Among 12 crystals that contain sulfur, the one with a Grüneisen parameter of 1.94, within 0.06, is sought. The Grüneisen parameter is calculated for one candidate at a time with PBE in Quantum ESPRESSO. The following table lists the bulk modulus of the candidates as determined in earlier calculations.

| candidate | bulk modulus (GPa) |
|---|---|
| Sc4SN3 (Pm-3m) | 162.9 |
| Rb2S (antifluorite) | 15.7 |
| CaPbS2 (P4/mmm) | 55.0 |
| SrS (rock salt) | 48.7 |
| CaMgS2 (P4/mmm) | 63.3 |
| CdS (zinc blende) | 53.5 |
| YS (rock salt) | 94.6 |
| Li2S (antifluorite) | 40.7 |
| Na2S (antifluorite) | 28.0 |
| BeS (wurtzite) | 93.2 |
| ScS (rock salt) | 99.8 |
| Sr2SeS (P4/mmm) | 44.5 |

For crystals that contain sulfur, a higher bulk modulus has been found in earlier results to go mostly with a larger Grüneisen parameter, and the selection was guided accordingly.

The calculation for BeS, chosen as the first candidate, gives 0.86. With the result below the target, Sc4SN3 is selected next for its higher bulk modulus of 162.9 GPa. This yields 2.72. As the value exceeds the target, a candidate with a lower bulk modulus is chosen, namely ScS (99.8 GPa), which yields 1.95. This is within the tolerance of the target, 1.94, and this crystal is therefore identified as the one sought. The search ended after three runs.